**PbF2 (Pnma): finding the thickness of a film with (001) faces that gives a chosen electron affinity**

I looked for the thickness of a film with (001) faces at which PbF2 (Pnma) has an electron affinity of 2.17 eV, allowing 0.01 eV either way, and used AM05 in SIESTA 5.4.2 for every run. The available settings are 3.9, 7.8, 11.7 and 15.7 Å. No runs are possible between or beyond these values.

I began with a run at 11.7 Å and got 1.96 eV.

The result lies below the target, but one run says nothing about the direction, so I added a run at 3.9 Å. That gave 2.17 eV. Since this lies within the tolerance, no further runs were needed. The search took two runs in total.